A search was made for the pressure at which the width of the top valence band of CuI (zinc blende) equals 1.81 eV to within 0.03 eV, using PBEsol as implemented in the unnamed plane-wave code. Calculations are available only at -2, -1, 0, 0.9, 2.1, 4.5, 9, 15, 22.5 and 30 GPa, so the search is confined to these settings.

A first run at 0 GPa produces 1.74 eV. Since the value falls short of the target and one run gives no indication of direction, the next calculation is placed at 0.9 GPa, yielding 1.81 eV. That result falls within the tolerance, which brought the search to an end.